Adjusting the biaxial strain in the (100) plane to obtain a chosen band gap for BaSrF4 (P4/mmm)

In this section I look for the biaxial strain in the (100) plane that brings the band gap of BaSrF4 (P4/mmm) to 6.250 eV, within 0.007 eV, with calculations done in ABINIT 10.8.3 at the PBEsol level. Before these calculations, the structures of the crystals had been relaxed with a different method, PBE. Only the settings -1, 0, +1 and +2 % were available for the runs.

At 0 %, the first calculation gives 6.296 eV. This is too high, and one run alone does not show which way to go, so a second run was made at +2 %, which gives 6.195 eV. A linear estimate from the last two runs puts the target near +0.9 %, so I chose the nearest available setting, +1 %, where the result is 6.248 eV. As this falls within the allowed deviation from 6.250 eV, the search stopped here, having taken three runs in total.